The minimum direct gap of K2Se (antifluorite) should come to 2.72 eV, within 0.01 eV. Runs with r2SCAN in VASP search for the biaxial strain in the (001) plane that gives it. We can run at -1.5, 0, +1.5 and +3 % only.

A first run at 0 % yields 2.67 eV.

The result is too low. To find the direction, a second run is made at +1.5 %, which gives 2.60 eV.

The linear estimate from the last two runs is about -1.1 %, so the next run is at -1.5 %, the nearest setting: 2.72 eV.

That is close enough to the target of 2.72 eV, and the search stops after three runs.